Adjusting pressure to reach a target mean nearest-neighbour distance for IrSi (Pnma)

I want the pressure that brings the mean nearest-neighbour distance of IrSi (Pnma) to 2.403 Å, within 0.001 Å, and I find it through r2SCAN calculations in GPAW 26.7.0. The workflow only runs at a fixed set of settings, so I can choose among 0, 2.5, 5, 7.5 and 10 GPa and no other values.

The first run, at 2.5 GPa, gives 2.400 Å.

At this point the result was too low. It is known that pressure usually brings the atoms closer together, so the next run used 0 GPa and gave 2.405 Å. No setting meets the target. Settings 0 GPa and 2.5 GPa are neighbours, and 2.403 Å falls between their results, yet both miss by more than the tolerance. I report 0 GPa as the closest, at 2.405 Å, and note that linear interpolation puts the target near 1.0 GPa.